At which biaxial strain in the (100) plane does the density of BaSrTi2O6 (P4/mmm) come to 5.591 g/cm³, within 0.010 g/cm³? Calculations with PET-OMAD-S in UPET are used to answer this. Only the following settings can be computed: -1.2, 0, +1.2 and +2.4 %.

The initial run is at 0 %. It gives 5.689 g/cm³. So far the result is too high. It is known that stretching a crystal usually lowers its density. This points to +2.4 % as the next setting, and it gives 5.506 g/cm³. A linear estimate based on the last two runs gives roughly +1.3 %. The next run uses +1.2 %, nearest to that, and yields 5.598 g/cm³. The result lies close enough to the target of 5.591 g/cm³, so no further run is needed.